At which pressure does the bulk modulus of GaAs (zinc blende) come to 104.8 GPa, within 2.0 GPa? Calculations with PBEsol in Quantum ESPRESSO are used to answer this. Results can be obtained for 0, 2, 4, 6 and 8 GPa, and for no setting in between or beyond.

Starting at 0 GPa, the result is 69.8 GPa. Starting from an extreme setting gave a value that is too low. That leaves settings on one side only, and the next run, with 2 GPa, gives 78.7 GPa. A linear estimate based on the last two runs gives roughly 7.9 GPa. The next run uses 8 GPa, nearest to that, and yields 105.1 GPa. This run is within the tolerance. No further settings are tried.